## Band gap of Cd3Se2S (Cmc2_1) as a function of share of Cd replaced by Mg

The aim here is to find the share of Cd replaced by Mg at which Cd3Se2S (Cmc2_1) has a band gap of 3.04 eV, within 0.10 eV. The band gap was calculated with HSE06@PBE in GPAW 26.7.0. The crystal structures used here had been relaxed beforehand with r2SCAN. The setting can take only the values 0, 33.3, 66.7, 83.3 and 100 %, and no other values were available for the calculations.

The first run, at 33.3 %, gives 2.33 eV. The result is too low, but with only one point the direction of change is unknown. A second run at 0 % gives 1.60 eV.

The linear estimate based on the last two runs is about 66 %. At 66.7 %, the nearest setting available, the result is 3.04 eV. This value is close enough to the target of 3.04 eV, and no further runs are needed.